# Reaching a target band gap for InSb (wurtzite) by adjusting the thickness of a film with (10-10) faces

We want the band gap of InSb (wurtzite) to equal 0.522 eV, within 0.040 eV. The setting we vary is the thickness of a film with (10-10) faces. Each run is a PBE calculation in Quantum ESPRESSO. Keep in mind that only a few settings are available. They are 4, 8.1, 12.1 and 16.2 Å.

The first run is at 4 Å. It gives 1.098 eV.

The first run sat at one end of the range of settings, and its result came out too high. That leaves settings on one side only. The next run, at 12.1 Å, gives 0.496 eV.

This is within the tolerance. So the search stops here.